At what biaxial strain in the (111) plane does the minimum direct gap of Be4Se3S (P-43m) come to 3.29 eV, within 0.01 eV? To answer this, we ran calculations with HSE06@PBE in GPAW 26.7.0 at a sequence of settings. Structural relaxation had already been carried out with PBE before these values were calculated. The calculations could only be carried out at -3, -2, -1 and 0 %, so the answer has to be read from these settings.

The first run, at 0 %, gave 3.45 eV. After the first run, made at an extreme of the range, came out too high, the direction of the search was fixed, and the following run at -1 % produced 3.38 eV. A straight line through the last two runs reaches the target at about -2.3 %. The nearest available setting is -2 %, and the run there gave 3.29 eV. This lies within the tolerance, so the search ended here after three runs.